# A target work function among films with (100) faces

Target: a work function of 5.01 eV, within 0.08 eV, among 12 films with (100) faces. Each candidate is calculated in turn using RPBE in SIESTA.

Earlier calculations supply the mean nearest-neighbour distance for the candidates, tabulated here.

| candidate | crystal structure | film | mean nearest-neighbour distance (Å) |
|---|---|---|---|
| HfWO4(100) | Cmmm | 10.2 Å | 1.988 |
| CuAg2Sn(100) | Pmmn | 9.4 Å | 2.885 |
| MnAl2FeGe2(100) | – | 8 Å, Fe at the surface | 2.489 |
| InNi2Sb(100) | Pmn2_1 | 7.6 Å | 2.588 |
| AlCoNi3Si3(100) | – | 8 Å, Al at the surface | 2.315 |
| Si2C(100) | Imm2 | 4.8 Å | 1.956 |
| HfMnAl2Ge2(100) | – | 8 Å, Hf at the surface | 2.494 |
| CoNi3Si3Ge(100) | – | 8 Å, Ge at the surface | 2.310 |
| Ti7C2N5(100) | C2/m | 9.4 Å | 2.044 |
| VMnO4(100) | Cmmm | 6.3 Å | 1.831 |
| MnAlGe(100) | – | 8 Å, Mn at the surface | 2.500 |
| CoNi3Si3Sn(100) | – | 8 Å, Sn at the surface | 2.320 |

Earlier results for films with (100) faces show that those with a larger mean nearest-neighbour distance mostly have a smaller work function, which guides the choice. Candidate one is AlCoNi3Si3(100): 4.24 eV. That is too low. The next candidate has a smaller mean nearest-neighbour distance: Ti7C2N5(100) (2.044 Å), which gives 2.67 eV. The rule of thumb fails for Ti7C2N5(100), whose result lies further from the target. The mean nearest-neighbour distance is not the only factor. The search goes on. As the value is below the target, VMnO4(100) is chosen next for its smaller mean nearest-neighbour distance of 1.831 Å. It yields 6.19 eV. The straight line through the two latest results meets the target at a mean nearest-neighbour distance near 1.902 Å. The next candidate, Si2C(100) (1.956 Å), returns 5.06 eV. That matches the target of 5.01 eV within the tolerance, so this is the crystal looked for, found after four runs.